At what pressure does the mean nearest-neighbour distance of Si2GeN4 (R3m) come to 1.847 Å, give or take 0.002 Å? This search answers the question with PBEsol calculations run in GPAW 26.7.0. Runs are available at 0, 4, 8 and 16 GPa and at no other settings.

The first run, at 0 GPa, gives 1.852 Å. The value obtained so far is too high. Since pressure usually brings the atoms closer together, the next run uses 8 GPa, which gives 1.835 Å. From the last two results, a linear estimate places the target at roughly 2.4 GPa. The run at 4 GPa, the nearest available setting, yields 1.843 Å. The target of 1.847 Å is bracketed by the results of the adjacent settings 0 GPa and 4 GPa, and neither result lies within the tolerance. This ends the search without a match. The best available is 4 GPa, with 1.843 Å, while a straight line between the two results gives about 2.2 GPa as the setting that would reach the target.